We search for the strain along [1-100] under uniaxial stress at which the volume per atom of Ti2Sn2SeS7 (P3m1) reaches 20.31 Å³ within 0.02 Å³, using LDA calculations in CP2K 2026.2. The available settings are limited to -1.2, 0, +1.2 and +2.4 %.

Our starting point is 0 %, with a result of 20.19 Å³.

We know that stretching a crystal usually gives it more volume. As the present value is too low, the search continues with +1.2 % and obtains 20.31 Å³. The result meets the target of 20.31 Å³ within the tolerance, so the search stops after two runs.